# Searching among crystals that contain arsenic for a given band gap

We have 9 crystals that contain arsenic and want one with a band gap of 0.476 eV, allowing 0.100 eV. Calculations with r2SCAN0 in VASP are made for one candidate at a time. The crystal structures used here had been relaxed beforehand with r2SCAN. For every candidate the mean atomic mass is known beforehand, and we list it below.

| candidate | structure | mean atomic mass (u) |
|---|---|---|
| Al2In4SbAs5 | Cm | 84.13 |
| Al4SbAs2P | P-42m | 51.31 |
| Al3AsPN | Imm2 | 33.47 |
| TaCd2SbAs4 | Pmm2 | 103.40 |
| ZnSnAs2 | P-4m2 | 83.48 |
| Cd2Sn2AsP3 | C2 | 78.76 |
| In5Sb2As2P | R3m | 99.84 |
| KAs4ClO6 | P6/mmm | 39.19 |
| Al4AsP3 | Amm2 | 34.47 |

To choose the next candidate, we use a trend seen in earlier results for crystals that contain arsenic: where the mean atomic mass is higher, the band gap is mostly smaller. Our first candidate, Cd2Sn2AsP3, has a band gap of 1.730 eV. The value lies above the target. Moving to a higher mean atomic mass, we calculate In5Sb2As2P, whose mean atomic mass is 99.84 u, and get 0.494 eV. This is the crystal we were looking for, and the search ends here after two runs.